Finding a wanted refractive index at 589 nm among crystals that contain sulfur

Using r2SCAN in VASP 6.6.1, the refractive index at 589 nm is calculated for candidates from a set of 12 crystals that contain sulfur, one after another, until one reaches 3.84 within 0.03. Earlier calculations give the band gap of each candidate, as listed in the following table.

| candidate | band gap (eV) |
|---|---|
| GaInCu2S4 (I-42m) | 0.61 |
| In4Cu4SeS7 (Imm2) | 0.29 |
| Al2TeS2 (I4_1md) | 3.10 |
| HgS (rock salt) | 0.00 |
| Ga3InS6 (P1) | 2.28 |
| Li2GaInS4 (I-42m) | 2.56 |
| Zn3Hg2TeS4 (R3m) | 0.00 |
| Ba3As2S8 (P-3m1) | 1.58 |
| Cu2GeS3 (Cm) | 0.00 |
| AlCuS2 (Pmn2_1) | 0.58 |
| CuBSeS (P-4) | 1.84 |
| Cu2GeS3 (Cc) | 0.45 |

Earlier results for crystals that contain sulfur indicate that the band gap and the refractive index at 589 nm mostly move in opposite directions. Candidates with a larger band gap are therefore expected to have a lower refractive index at 589 nm. The search begins with GaInCu2S4, and the calculation gives 2.95. The value falls short of the target. The next choice is HgS, which has a smaller band gap of 0.00 eV, and the calculation gives 3.85. Since this result is within the tolerance of the target value, the search among the candidates is complete.